### Tuning the volume per atom of MoP (WC type) through the biaxial strain in the (0001) plane

The question here is at which biaxial strain in the (0001) plane the volume per atom of MoP (WC type) reaches 14.096 Å³, within 0.020 Å³, and we answer it with PBEsol calculations in VASP. Now, runs can be done at -1.5, -1, -0.5 and 0 %, but not at any other setting.

The first run is at 0 %, and it comes out at 14.145 Å³.

What we have so far is too high. Physics helps here: stretching a crystal usually gives it more volume. Following that, the next setting is −0.5 %, and it gives 14.049 Å³.

Here the search ends without a setting that works. The target of 14.096 Å³ lies between the results for −0.5 % and 0 %, which are neighbours among the available settings, but neither result is within the tolerance. The closer of the two is −0.5 %, with 14.049 Å³, and a straight line between the two results would reach the target at about −0.26 %.